# Screening crystals that contain mercury for a given band gap

To find a band gap of 1.584 eV, within 0.070 eV, among 13 crystals that contain mercury, I ran r2SCAN calculations in VASP 6.6.1 for one candidate after another. The crystal structures had been relaxed with PBEsol before these calculations.

For guidance, the table gives the known mean atomic mass of every candidate.

```
candidate	mean atomic mass (u)
AuHgTeI (Pmma)	163.0
Zn3HgS4 (P3m1)	65.6
Zn2CdHgP2Cl2 (Pmm2)	72.1
MgHgTeSe (P4/mmm)	107.9
MgHgS2 (P-4m2)	72.3
LiHgTe (Pnma)	111.7
ZnHg3 (I4/mmm)	166.8
HgSO4 (F-43m)	49.4
ScVHg (I4mm)	98.8
Mg3Hg3Se5S (P31m)	91.8
InHgS2 (P6_3/mmc)	94.9
MgZn2Cd2HgO6 (Cm)	56.4
Hg3SbP (Pmm2)	150.9
```

Among crystals that contain mercury, a higher mean atomic mass has generally gone together with a smaller band gap in earlier results. The selection here is guided accordingly.

For the first candidate, Hg3SbP, the band gap comes out as 0.000 eV. The value is too low. Moving to a lower mean atomic mass, the next candidate was MgHgS2, with 72.3 u, and it gave 1.563 eV. This crystal is therefore the one that was sought.